The bulk modulus is calculated with rev-vdW-DF2 in CP2K 2026.2 for one candidate at a time, until one of 9 crystals with the zinc-blende structure gives 60.1 GPa within 2.0 GPa.

The mean nearest-neighbour distance of each candidate is known from earlier calculations and is listed below.

```
candidate  mean nearest-neighbour distance (Å)
ZnTe                                      2.68
GaAs                                      2.49
BSb                                       2.29
InSb                                      2.88
LiCl                                      2.37
SiSn                                      2.63
CdTe                                      2.86
BAs                                       2.08
InAs                                      2.68
```

Earlier results for crystals with the zinc-blende structure show that those with a larger mean nearest-neighbour distance mostly have a lower bulk modulus. This is used to guide the choice of candidates.

A bulk modulus of 96.1 GPa is obtained for BSb, the first candidate.

This is too high, so a crystal with a larger mean nearest-neighbour distance is taken next: SiSn, with 2.63 Å. It gives 54.0 GPa.

From a straight line through the two latest results, a mean nearest-neighbour distance of about 2.58 Å is expected. Of the remaining crystals, GaAs (2.49 Å) is nearest, giving 60.0 GPa.

The target of 60.1 GPa is met by GaAs at 60.0 GPa after three runs.